The search covers 12 crystals that contain aluminium, with a target Debye temperature of 767.7 K and a tolerance of 10.0 K. The Debye temperature of one candidate at a time is calculated with PBEsol in VASP. Values of volume per atom for all candidates are available from previous calculations:

| candidate | structure | volume per atom (Å³) |
|---|---|---|
| Al3Sb2P | I-4m2 | 26.076 |
| AlGaBiAs | I2_12_12_1 | 26.917 |
| GaAlAs2 | P3m1 | 22.805 |
| AlCuGe | half-Heusler | 16.522 |
| La3AlP | Pm-3m | 33.395 |
| Al4As3P | Pmm2 | 22.278 |
| LaScAl2O6 | Fm-3m | 10.123 |
| Al2S3 | Cc | 21.230 |
| AlCuPt2 | P4/mmm | 13.610 |
| TiAl | P-3m1 | 16.401 |
| AlIn3Sb4 | Pmm2 | 33.171 |
| Al2CoCu | Cmme | 12.134 |

As a guide, earlier data on crystals that contain aluminium show that the Debye temperature is mostly lower for those whose volume per atom is larger.

1. The first candidate is GaAlAs2, with a calculated Debye temperature of 348.6 K.
2. The result is too low. The next candidate, LaScAl2O6, has a smaller volume per atom (10.123 Å³) and gives 772.4 K.

This lies inside the tolerance, which identifies this crystal as the one sought.